The goal here is to find the pressure at which SrZrNi4P4 (C2/m) has a lattice parameter c of 7.645 Å, within 0.010 Å. We answer this with PBEsol, using the unnamed code. You may choose only among 0, 3, 6 and 9 GPa, since no other settings can be run.

A first calculation at 0 GPa yields 7.677 Å. We know that pressure usually shortens the lattice parameters. With the current value too high, this points to 6 GPa as the next setting, which gives 7.578 Å. If we draw a straight line through the last two results, it meets the target at roughly 1.9 GPa. We use the closest setting, 3 GPa, and obtain 7.625 Å. No available setting meets the tolerance. The neighbouring settings 0 GPa and 3 GPa give results on either side of 7.645 Å, and of these 3 GPa comes closest with 7.625 Å. Interpolating linearly between them, the target would be reached at about 1.8 GPa.

The runs discussed above are gathered in the following table, listed in the order they were carried out.

```
pressure (GPa)  c (Å)
0               7.677
6               7.578
3               7.625
```